## Finding the shear strain between [001] and [110] that gives LiAu (CsCl type) the wanted Fermi velocity

Goal: a Fermi velocity of 11.14 ×10⁵ m/s for LiAu (CsCl type), within 0.01 ×10⁵ m/s, by tuning the shear strain between [001] and [110]. Calculations: PBEsol in ABINIT 10.8.3. The settings open to me are 0, +1.2, +2.4 and +3.6 %, and nothing else.

I started at 0 % and got 11.09 ×10⁵ m/s. My starting point was already at the end of the range, and the result there was too low. That leaves only one direction to go, so the next run was +1.2 %, which gave 11.11 ×10⁵ m/s. Closer, but not there yet. Going further in the same direction, +3.6 % gives 11.19 ×10⁵ m/s. Drawing a straight line through the last two points puts the target near +2.1 %. At +2.4 %, the nearest available, the result is 11.14 ×10⁵ m/s. That matches 11.14 ×10⁵ m/s within tolerance. Done.

The table below collects the runs from this entry in the order I ran them.

```
strain (%)  mean Fermi velocity (×10⁵ m/s)
0                                    11.09
1.2                                  11.11
3.6                                  11.19
2.4                                  11.14
```